## Finding the right biaxial strain in the (110) plane for a chosen mean nearest-neighbour distance in Cu2ZnSnS4 (I-4)

We look for the biaxial strain in the (110) plane that gives Cu2ZnSnS4 (I-4) a mean nearest-neighbour distance of 2.3351 Å, within 0.0010 Å. Each run is an r2SCAN calculation in VASP. Runs were possible at a fixed set of settings only. These were 0, +0.8, +1.6 and +2.4 %.

The search begins at 0 %, with a result of 2.3221 Å. The search tries +1.6 % next and gets 2.3354 Å. The reason for this choice is simple. The value was too low, and stretching a crystal usually moves its atoms apart.

The result at +1.6 %, 2.3354 Å, is within range of 2.3351 Å. So +1.6 % is the answer, after two runs. An interpolation between the runs puts the exact value of 2.3351 Å at about +1.564 %.